For FePd3 (Pmmm), the share of Pd replaced by Pt is sought at which the volume per atom comes to 14.737 Å³ within 0.010 Å³. The runs use PBE in the unnamed code. Calculations are available only at the following settings: 0, 33.3, 50, 83.3 and 100 %.

At 83.3 %, the first run yields 14.870 Å³.

Since the value is too high and its trend unknown, a second run is made at 100 %. It yields 14.943 Å³.

A straight line through the last two runs reaches the target at about 53 %. The nearest available setting, 50 %, gives 14.777 Å³.

A linear estimate from the last two runs points to about 38 %. The closest setting available is 33.3 %, which gives 14.740 Å³.

This is within the tolerance, which ends the search after four runs.